**The share of Ga replaced by In at which Al2Ga3Sb4As (Imm2) reaches a target band gap**

The question here is which share of Ga replaced by In gives Al2Ga3Sb4As (Imm2) a band gap of 1.302 eV, within 0.010 eV. We calculate the band gap with PBE0@PBE, using GPAW 26.7.0. For the geometry, we rely on a prior relaxation with r2SCAN. For this question, the available settings are 0, 33.3, 66.7, 83.3 and 100 %, and we cannot compute any values in between.

The first run, at 0 %, gives 1.526 eV. I start at one end of the range, and the result is too high. This leaves settings on one side only. With 66.7 %, the value becomes 1.417 eV.

We keep the direction of the last step and go further, to 83.3 %, where we get 1.378 eV. We are moving the right way but have not yet reached the target, so we continue to 100 % and obtain 1.308 eV. This lies within the tolerance of the target, so the search ends after four runs.